Screening of crystals that contain platinum for a given density of states near the Fermi level

Which of 11 crystals that contain platinum has a density of states near the Fermi level of 0.267 states/eV per atom, within 0.030 states/eV per atom? Density of states near the Fermi level is calculated for one candidate at a time with r2SCAN in GPAW 26.7.0. The following table lists the known mean atomic mass of each candidate.

| candidate | structure | mean atomic mass (u) |
|---|---|---|
| Nb6PtRh | P4/mmm | 107 |
| Al3Cu2Pt | P4/mmm | 67 |
| Al4CoPtRh2 | P4/mmm | 71 |
| Ni3Pt2Si3Ge2 | P3m1 | 80 |
| HfPtGe2 | Pmn2_1 | 130 |
| Li2InPt | F-43m | 81 |
| AlPt4 | I4/m | 161 |
| PtW2 | fluorite | 188 |
| MnPtAs | P4_2/mmc | 108 |
| Ti2Al3PtRu4 | R3m | 78 |
| Zn3Pt3Sn2 | Pmm2 | 127 |

Among crystals that contain platinum, a higher mean atomic mass has mostly gone with a higher density of states near the Fermi level in earlier results, and the search uses this. Candidate 1: Al4CoPtRh2, result 0.343 states/eV per atom. Too high. Next candidate with a lower mean atomic mass: Al3Cu2Pt (67 u), result 0.247 states/eV per atom. The crystal sought has been found, after two runs.